Which biaxial strain in the (001) plane gives Hf2Ti3NbC6 (C2/m) a density of 8.373 g/cm³ within 0.020 g/cm³? Calculations with PBE in GPAW answer this. The accessible settings are limited to -3.6, -2.4, -1.2 and 0 %.

The first run, at 0 %, gives 8.229 g/cm³. Because stretching a crystal usually lowers its density, a value that is too low points to -1.2 % as the next setting. That run gives 8.382 g/cm³. With the result this close to 8.373 g/cm³, within the tolerance, no further runs are needed. The search took two runs.